### Picking out a crystal with the right formation energy from crystals of three elements

We have 14 crystals of three elements, and we want to find one with a formation energy of −0.462 eV/atom, within 0.090 eV/atom. The formation energy is calculated with MACE-MPA-0 in MACE 0.3.16, one candidate at a time. For each candidate, the mean nearest-neighbour distance is already known from earlier calculations. The table that follows lists them.

| candidate | structure | mean nearest-neighbour distance (Å) |
|---|---|---|
| Co2CuS4 | spinel | 2.26 |
| MgZn4O5 | R3m | 2.00 |
| CoRu2W | P-6m2 | 2.61 |
| BaSeO4 | F-43m | 1.92 |
| MnCo4Ni3 | P-4m2 | 2.49 |
| Hf2NbN | Cmmm | 2.20 |
| NbSbO4 | P2_1/c | 1.95 |
| TaPO5 | P4/nmm | 1.62 |
| MgSiAs2 | I-42d | 2.45 |
| GeSnO3 | Amm2 | 1.99 |
| SrLa3Si8 | C222 | 2.63 |
| Mg2ZnO3 | P6_3mc | 1.99 |
| Al4Pt3Rh | R3 | 2.57 |
| WMo3Si8 | Immm | 2.61 |

Earlier calculations on crystals of three elements show a trend that guides our choice: crystals of this kind with a larger mean nearest-neighbour distance mostly have a higher formation energy. First we take MgSiAs2, for which the formation energy is −0.308 eV/atom. Since the value exceeds the target, the next candidate should have a smaller mean nearest-neighbour distance. The calculation for Co2CuS4, whose mean nearest-neighbour distance is 2.26 Å, gives −0.412 eV/atom. This matches the target of −0.462 eV/atom, so this crystal is the one we were looking for. The search took two runs.